Which of 12 crystals of three elements has an elastic constant C33 of 225.3 GPa, within 10.0 GPa? We calculate the elastic constant C33 one candidate at a time with PET-OMAD-S in UPET.

From earlier calculations we already know the mean nearest-neighbour distance of every candidate. The table collects these values.

| candidate | mean nearest-neighbour distance (Å) |
|---|---|
| ZrHfC (R3m) | 2.26 |
| Ti3Nb2N5 (R-3m) | 2.13 |
| NaCdP (P6_3mc) | 2.64 |
| Ca2MgTe3 (P-3m1) | 3.05 |
| GaInSb2 (R-3m) | 2.89 |
| Zn3CdS4 (P3m1) | 2.34 |
| ZnHgSe2 (P-4m2) | 2.50 |
| GaIn4As5 (I-4m2) | 2.59 |
| TaPdGe (P4/nmm) | 2.58 |
| LaY4Mg5 (P4/mmm) | 3.27 |
| Cd5TeSe4 (I-4m2) | 2.66 |
| CuAg3Ru4 (R-3m) | 2.68 |

Earlier results for crystals of three elements show that those with a larger mean nearest-neighbour distance mostly have a lower elastic constant C33. We use this to guide the choice. Ti3Nb2N5 comes first. Its elastic constant C33 is 424.7 GPa. Too high, so we turn to a larger mean nearest-neighbour distance and pick NaCdP (2.64 Å). The result is 47.1 GPa. A linear estimate from the last two results suggests a mean nearest-neighbour distance of roughly 2.40 Å. The closest remaining candidate is Zn3CdS4 (2.34 Å), which yields 136.6 GPa. The value lies below the target, so the next candidate has a smaller mean nearest-neighbour distance: ZrHfC at 2.26 Å, giving 219.1 GPa. The result satisfies the target 225.3 GPa, so the search ends here. It takes four runs.